A target density among crystals with the rutile structure

Which of the 11 crystals with the rutile structure has a density of 7.00 g/cm³, within 0.30 g/cm³, is found by calculating candidates in turn with PBEsol in Quantum ESPRESSO.

For each candidate, the mean atomic mass is already available:

```
candidate  mean atomic mass (u)
RuS2                         55
ZnH2                         22
TaO2                         71
NbO2                         42
PbBr2                       122
IrO2                         75
TiH2                         17
VO2                          28
K2O                          31
AuO2                         76
SnO2                         50
```

For crystals with the rutile structure, earlier results indicate that the density is mostly higher where the mean atomic mass is higher. The choice of candidates follows this trend.

1. The first candidate is TaO2. Its density comes out at 10.11 g/cm³.
2. Too high, so a lower mean atomic mass is chosen: NbO2, at 42 u. Result: 5.94 g/cm³.
3. A straight line through the last two results puts the target at a mean atomic mass of about 49 u. Of the remaining candidates, SnO2 comes nearest (50 u). It gives 6.81 g/cm³.

The tolerance is met, and the search ends with this crystal.